# Adjustment of biaxial strain in the (001) plane to obtain a prescribed mean nearest-neighbour distance for LuAlNiRe (F-43m)

The biaxial strain in the (001) plane at which the mean nearest-neighbour distance of LuAlNiRe (F-43m) equals 2.740 Å within 0.002 Å is sought. Calculations are carried out with PET-MAD-S 1.6 in UPET 0.3.1. Calculations can be performed only at 0, +1.2, +2.4 and +3.6 %.

At 0 %, a value of 2.729 Å is obtained in the first run.

Because stretching a crystal usually moves its atoms apart and the current value is too low, +1.2 % is chosen for the next run. It yields 2.740 Å.

With this result inside the tolerance, the search is complete after two runs.